This search looks for the share of As replaced by P that brings the Young's modulus of LiZnAs (half-Heusler) to 117.0 GPa, to within 1.0 GPa, using r2SCAN calculations in the unnamed code. The set of permitted settings is limited to 0, 25, 50, 75 and 100 %.

At 75 %, the first run yields 128.7 GPa. This is too high, and one run does not show which way to go. A second run at 100 % gives 135.0 GPa. Drawing a straight line through the last two results puts the target near 29 %. The next run uses 25 % and gives 117.4 GPa. The target of 117.0 GPa is met within the tolerance after three runs.

The table below lists all runs described above, in the order in which they were made.

<table>
<tr><th>share replaced (%)</th><th>Young's modulus (GPa)</th></tr>
<tr><td>75</td><td>128.7</td></tr>
<tr><td>100</td><td>135.0</td></tr>
<tr><td>25</td><td>117.4</td></tr>
</table>